### Finding the biaxial strain in the (0001) plane that gives Ga3InP4 (R3m) a chosen strain normal to the plane

The question was at which biaxial strain in the (0001) plane the strain normal to the plane of Ga3InP4 (R3m) reached 1.5 %, within 0.1 %. We answered it with PBEsol calculations in VASP. The available settings were -3, -1.5, +1.5 and +3 %. No others could be used.

A first run at -1.5 % came out at 0.8 %. The current value was too low. The next step followed from the fact that a crystal that is stretched in a plane usually gets thinner across it. We chose -3 %. It gave 1.5 %. This lay within the tolerance of the target, so we stopped.